Which of the crystals of the NiAs type meets a target formation energy

The task is to find which of 10 crystals of the NiAs type has a formation energy of -1.289 eV/atom, to within 0.030 eV/atom. Calculations with PBE+D3(BJ) in CP2K give the formation energy of one candidate at a time.

For each candidate, earlier calculations already provide the volume per atom. The following table summarises these values.

```
candidate  volume per atom (Å³)
InSn                       29.1
CaSi                       24.0
InTe                       30.0
ZnS                        16.3
ZnSe                       18.9
BiSb                       32.2
AlN                         8.4
CuSn                       19.0
AuSn                       23.1
CdSe                       23.1
```

The search draws on a trend among crystals of the NiAs type: in earlier results, those with a larger volume per atom mostly show a higher formation energy.

A calculation for ZnS, the first candidate, yields -0.635 eV/atom.

Since the value is too high, the search moves to AlN, whose volume per atom is smaller at 8.4 Å³. Its result is -1.275 eV/atom.

This matches the target of -1.289 eV/atom, and the search stops after two runs.